The aim is to find which of 10 crystals of space group P4/mmm has a formation energy of -2.8002 eV/atom, within 0.1000 eV/atom, calculating one candidate at a time with r2SCAN in the unnamed code. Each candidate's mean nearest-neighbour distance, taken from earlier calculations, appears in the following table.

```
candidate   mean nearest-neighbour distance (Å)
Sr2ZrNbO6                                 2.201
Ba2ScSbO6                                 2.184
Ga5Sb4P                                   2.941
TaW2Mo                                    2.764
SrSc2TiO6                                 2.125
NaSc2AgTe4                                2.956
Al7Si                                     2.789
SrLaPd4Ge4                                2.695
Ba2AlSbO6                                 2.128
TaMoC2                                    2.206
```

Guiding the choice is a rule from earlier results for crystals of space group P4/mmm: a larger mean nearest-neighbour distance mostly comes with a higher formation energy. For the first candidate, NaSc2AgTe4, the formation energy comes out at -1.0045 eV/atom. Too high. Next is SrLaPd4Ge4, whose mean nearest-neighbour distance of 2.695 Å is smaller, with a result of -0.8060 eV/atom. Contrary to the rule of thumb, the value for SrLaPd4Ge4 lies further off, so mean nearest-neighbour distance does not settle everything. The search goes on from here. Since the result is too high, Ba2ScSbO6 is chosen next for its smaller mean nearest-neighbour distance of 2.184 Å, and it gives -2.8686 eV/atom. This crystal is the one that was looked for, and the search ends here.